# Finding the pressure that gives Sc7InN8 (P2/m) a set lattice parameter b

Task: find the pressure at which the lattice parameter b of Sc7InN8 (P2/m) reaches 3.1853 Å within 0.0030 Å, using PBE calculations in VASP 6.6.1. Runs are possible only at 0, 3, 6 and 12 GPa.

At 0 GPa: 3.2164 Å. Value too high. Since pressure usually shortens the lattice parameters, next: 6 GPa, giving 3.1859 Å. This is within the tolerance of the target, so the search ends.